Our task is to find the biaxial strain in the (100) plane at which Si2GeO6 (C222) has a density of 2.69 g/cm³, within 0.01 g/cm³. Calculations with rigid-ion Morse, run in LAMMPS, will answer it. The choice is restricted to 0, +1.2, +2.4 and +3.6 %, since these are the only settings at which a run can be made.

At 0 %, the starting point, the result is 2.79 g/cm³. So far the value is too high. Physics gives a clear hint here: stretching a crystal usually lowers its density. Following that hint, we move to +1.2 % and obtain 2.75 g/cm³.

We moved in the right direction, but too little. The next run, further on at +2.4 %, gives 2.72 g/cm³. Drawing a straight line through the last two results, we expect the target at roughly +3.6 %. We run at +3.6 %, the closest available setting, and obtain 2.69 g/cm³. The search is finished, since this value is close enough to 2.69 g/cm³. It took four runs.